The aim is a density of 5.1 g/cm³ (within 0.2 g/cm³) among 12 crystals of space group C2. PET-MAD-S 1.6 calculations in UPET 0.3.1 treat one candidate at a time. Each candidate's mean atomic mass, available beforehand, is tabulated below.

\begin{tabular}{lr}
\hline
candidate & mean atomic mass (u) \\
\hline
Mg10InTl & 46.85 \\
Ta3NbP4 & 94.96 \\
Nb4As3P & 78.42 \\
CuAg5As2S8 & 63.08 \\
ZrHfSi2Ge2 & 78.52 \\
W2MoSi5Ge & 75.19 \\
Nb8AsP7 & 64.69 \\
In2AgAuI2N2 & 102.04 \\
Sc2In2P3F3 & 46.95 \\
Cu2NCl & 44.14 \\
In6SbAsP4 & 84.12 \\
KLiNb2O6 & 32.78 \\
\hline
\end{tabular}

For crystals of space group C2, earlier results show that a higher mean atomic mass mostly goes with a higher density. This trend guides the choice of the next candidate.

Starting with In2AgAuI2N2 yields 7.0 g/cm³. Next is In6SbAsP4, whose mean atomic mass of 84.12 u is lower. Its result is 5.1 g/cm³. Since this agrees with the target of 5.1 g/cm³, the search ends with this crystal.